**Finding the thickness of a film with (10-10) faces that gives GaSb (wurtzite) a chosen ionisation energy**

For GaSb (wurtzite), the question is which thickness of a film with (10-10) faces gives an ionisation energy of 5.044 eV within 0.030 eV. It is answered with LAK calculations, run in VASP. All structures used here had first been relaxed with r2SCAN. The choice is limited to 3.7, 7.5, 11.2 and 14.9 Å, since these are the only settings at which runs can be made.

The search starts at 14.9 Å, with a result of 4.551 eV. The first run used a setting at one end of the available range, and its result was too low. Only settings on one side of it remain, so the next run uses 7.5 Å, which gives 4.676 eV. Moving on in the same direction, the next run at 3.7 Å gives 5.055 eV. Since this falls within the tolerance, the search is complete after three runs.

All runs from the preceding steps appear in the table below, kept in the order in which they were made.

```
thickness (Å)  ionisation energy (eV)
14.9                            4.551
7.5                             4.676
3.7                             5.055
```